**Screening crystals that contain nitrogen by maximum zone-centre phonon frequency without LO shift**

We search 10 crystals that contain nitrogen for a maximum zone-centre phonon frequency without LO shift of 705.82 cm⁻¹, allowing 20.00 cm⁻¹. One candidate at a time is calculated with MACE-MPA-0 in MACE.

Each candidate comes with its mean atomic mass, which is already known:

\begin{tabular}{lrr}
\hline
candidate & structure & mean atomic mass (u) \\
\hline
Ta4BrN & P4mm & 136.3 \\
Sc4Al3N7 & R3m & 25.6 \\
YScAlN3 & Imm2 & 33.8 \\
Al6AsP2N3 & P3m1 & 28.4 \\
Ba6TeCN2 & P-6m2 & 99.2 \\
HfSiN2O & P2\_1 & 50.1 \\
ZrHf2VN4 & Pmm2 & 69.4 \\
HgSiAsN & P3m1 & 79.4 \\
TiCrMoN3 & P3m1 & 39.6 \\
ZrHf3N4 & P4/mmm & 85.3 \\
\hline
\end{tabular}

Earlier results hold a useful trend for crystals that contain nitrogen. Their maximum zone-centre phonon frequencies without LO shift mostly fall as their mean atomic masses rise, so a higher mean atomic mass points to a lower maximum zone-centre phonon frequency without LO shift, and this guides the choice.

For the first candidate, ZrHf3N4, the result is 464.41 cm⁻¹. The result is too low. With a lower mean atomic mass of 33.8 u, YScAlN3 is next and gives 587.01 cm⁻¹. Below the target: the next choice is Sc4Al3N7, with a lower mean atomic mass of 25.6 u, giving 693.29 cm⁻¹. This crystal is the one sought, and the search ends.